Finding the strain along [11-20] under uniaxial stress that gives Hf2Mo2CN3 (P-6m2) a chosen density

The question here is at which strain along [11-20] under uniaxial stress the density of Hf2Mo2CN3 (P-6m2) reaches 11.16 g/cm³, within 0.02 g/cm³. We answer it with PET-MAD-S 1.6 calculations in UPET. The list of possible settings is short: -3, -1.5, 0, +1.5 and +3 %. Nothing outside that list can be run.

We begin at 0 %, which gives 11.25 g/cm³. The result is too high. It helps to recall that stretching a crystal usually lowers its density. Following that, we try +1.5 %, which gives 11.16 g/cm³. That is within the tolerance of the target, so the search ends here.